## Matching a wanted change in volume per atom across point defects in crystals that contain selenium

Among 11 point defects in crystals that contain selenium, we look for one with a change in volume per atom of 1.3 %, to within 0.1 %. Candidates are calculated one after another with CHGNet 0.3.0+D3(BJ) in the chgnet package.

Table: distance to the site's neighbours for each candidate, taken from earlier calculations.

```
candidate   crystal structure                      defect  mean distance to neighbours (Å)
Hg6TeSe3S2               P3m1  Cl-doped, cell of 48 atoms                           2.8208
WMoSe3S                  P3m1  Cl-doped, cell of 24 atoms                           2.5262
RuPSe                  P2_1/c                    8.33% Te                           2.5414
HfSnSe3S                 P3m1  As-doped, cell of 24 atoms                           2.6860
GaInSeS                  P3m1                      25% As                           2.6868
Ga3InSe3S                P3m1  Sn-doped, cell of 32 atoms                           2.6540
W3MoSe8                  Pmm2                    12.5% Br                           2.6176
WMo3Se8                 P-6m2  Sn-doped, cell of 36 atoms                           2.6935
WSeS                    P-3m1                       25% P                           2.4516
SnSeS                    P3m1                     6.67% P                           2.5838
Gd2SeO2                 P-3m1                     16.7% F                           2.4079
```

Earlier results hold a useful trend for point defects in crystals that contain selenium. Their changes in volume per atom mostly rise with their distances to the site's neighbours, so a larger distance to the site's neighbours points to a larger change in volume per atom, and this guides the choice.

The first candidate is Cl-doped WMoSe3S, with a change in volume per atom of -0.3 %.

Too low, so we move to a larger distance to the site's neighbours. For GaInSeS with 25% As, with 2.6868 Å, the result is 1.4 %.

That meets the tolerance. The search ends here after two runs.